Among 10 crystals with the Heusler structure, we look for one with a Debye temperature of 270.13 K, within 8.00 K. Each candidate is calculated in turn with LDA in Quantum ESPRESSO. Each candidate's mean atomic mass is already available, as listed here.

| candidate | mean atomic mass (u) |
|---|---|
| LiIn2Ir | 107.2 |
| Al2CoCu | 44.1 |
| HfAlCu2 | 83.1 |
| LiAl2Ru | 40.5 |
| TaInNi2 | 103.3 |
| TiAlCu2 | 50.5 |
| LiIn2Rh | 84.9 |
| AlRu2Mo | 81.3 |
| ScGaNi2 | 58.0 |
| Sc2ZnCd | 66.9 |

Among crystals with the Heusler structure, a higher mean atomic mass has mostly gone with a lower Debye temperature in earlier results, and the search uses this.

The calculation for ScGaNi2, the first candidate, gives 394.40 K. Since the value exceeds the target, LiIn2Rh follows, with a higher mean atomic mass of 84.9 u. It yields 298.94 K. The last value is too high. A higher mean atomic mass points to TaInNi2, at 103.3 u, which gives 314.49 K. Contrary to the expectation from its mean atomic mass, TaInNi2 is further from the target. We continue with this in mind. Since the value exceeds the target, LiIn2Ir follows, with a higher mean atomic mass of 107.2 u. It yields 267.90 K. Its value matches the target of 270.13 K within the tolerance, so this is the crystal the search looked for.